Using SevenNet-0 in SevenNet, we look for the pressure that brings the volume per atom of LuYAl2O6 (P4/mmm) to 9.87 Å³, within 0.01 Å³. Keep in mind, though, that runs are possible at 0, 1.5, 3, 4.5 and 6 GPa and nowhere in between.

Beginning at 0 GPa, the result is 10.08 Å³. What we have so far is too high. Physics helps here: pressure lowers the volume per atom. Following that, the next setting is 3 GPa, and it gives 9.94 Å³.

Following a straight line through the last two results lands us near 4.5 GPa. Running at the closest setting, 4.5 GPa, we get 9.87 Å³. That does it: at 4.5 GPa we get 9.87 Å³, which meets the target of 9.87 Å³, after three runs.